You want to know what share of Se replaced by S brings the effective electron mass of Ga2Se5 (C2/m) to 0.347 mₑ, give or take 0.002 mₑ. I find out with r2SCAN+D3(BJ) in the unnamed plane-wave code. Keep in mind that the setup allows 0, 40, 60, 80 and 100 % and nothing else.

The first run, at 60 %, gives 0.261 mₑ.

That falls short of the target, but one run alone does not show which way to go. At 100 % I get 0.350 mₑ.

The results at 60 % and 100 % lie on either side of the target, so 80 % is next. It gives 0.346 mₑ.

That result is close enough to 0.347 mₑ, and the search ends after three runs.